Screening crystals of three elements by elastic constant C12

Search over 11 crystals of three elements for an elastic constant C12 of 179.4 GPa, within 7.0 GPa. One SevenNet-l3i5 calculation per candidate, run in SevenNet 0.13.0. Earlier calculations give the volume per atom of each candidate:

```
candidate,structure,volume per atom (Å³)
TiAgRu2,Heusler,15.39
NbVC2,P-6m2,12.31
ZnAlAu,half-Heusler,18.87
Zr4SeS7,R3m,24.37
TiSiC2,P6_3mc,11.89
CoCu2Ru,Heusler,12.56
VWC,P3m1,11.95
NbSi7C8,P3m1,10.92
Na2AlIn,F-43m,23.56
BaPt4O8,R-3m,16.54
Co3PdSi4,R3,11.75
```

In earlier results for crystals of three elements, volume per atom and elastic constant C12 mostly move in opposite directions: a larger volume per atom goes with a lower elastic constant C12. The next candidate is chosen on that basis.

1. The first candidate is Na2AlIn. Its elastic constant C12 comes out as 26.2 GPa.
2. Too low, so a crystal with a smaller volume per atom is next: BaPt4O8 (volume per atom 16.54 Å³). It gives 65.6 GPa.
3. Below target. Next is Co3PdSi4, with a smaller volume per atom of 11.75 Å³: 175.6 GPa.

The result is close enough to 179.4 GPa, and the search ends with this crystal.